# Searching crystals of space group Imm2 for a given effective electron mass

Here we have 12 crystals of space group Imm2, and we want the one whose effective electron mass is 1.25 mₑ, within 0.04 mₑ. We'll compute effective electron mass candidate by candidate with PBEsol in VASP. The structures themselves were relaxed beforehand with PBE.

For each candidate, the minimum direct gap is already known from earlier calculations, as shown in the table.

| candidate | minimum direct gap (eV) |
|---|---|
| BaHfAl2O6 | 3.771 |
| Cd3TeSeS | 0.318 |
| Hf3Si3N8 | 1.342 |
| Li3SiC2 | 1.250 |
| Li3GeC2 | 1.158 |
| Zr2HfGeO8 | 2.030 |
| Si3Ge3N8 | 1.994 |
| HfAl2PbO6 | 3.272 |
| SrHfAl2O6 | 3.952 |
| HfGeSn2O8 | 1.376 |
| ZrHfTi2O8 | 2.404 |
| ZrTi2GeO8 | 1.397 |

So to pick the next candidate, we lean on what earlier results show for crystals of space group Imm2: those with a larger minimum direct gap mostly have a larger effective electron mass.

1. The first candidate is Li3GeC2, which gives 0.80 mₑ.
2. Since the result is below the target, we pick ZrHfTi2O8 with its larger minimum direct gap of 2.404 eV. That gives 1.23 mₑ.

This one meets the target of 1.25 mₑ within the tolerance, which makes it the crystal we were after.